Here 12 crystals of three elements are searched for an extinction coefficient at 589 nm of 4.28, within 0.20. r2SCAN runs in VASP 6.6.1 take them one after another.

Known from earlier calculations, the band gap values of the candidates are as follows.

| candidate | band gap (eV) |
|---|---|
| Fe2CoSi (F-43m) | 0.00 |
| NbCo2Ag (Pm-3m) | 0.00 |
| Ba3PbO4 (Amm2) | 2.23 |
| Li3BiO4 (I-43m) | 1.66 |
| Mn4In5Ni (P4/mmm) | 0.00 |
| HfPbO3 (cubic perovskite) | 2.93 |
| ZnCuTe2 (P3m1) | 0.00 |
| Ba2CuO3 (Immm) | 0.00 |
| NiIrGe2 (P2_1/c) | 0.00 |
| Cd3Te2Se (I4/mmm) | 0.00 |
| Mg2HgAs2 (P3m1) | 0.22 |
| ZnSiO3 (R3c) | 4.53 |

Among crystals of three elements, those with a larger band gap mostly have a lower extinction coefficient at 589 nm, according to earlier results. The choice follows that. A first run on ZnSiO3 returns an extinction coefficient at 589 nm of 0.00. The last result is below the target, so the search moves to a smaller band gap. Mg2HgAs2, with 0.22 eV, gives 1.62. Below target, so Fe2CoSi is chosen for its smaller band gap of 0.00 eV. It yields 4.31. Done in three runs: this crystal is the one that was looked for.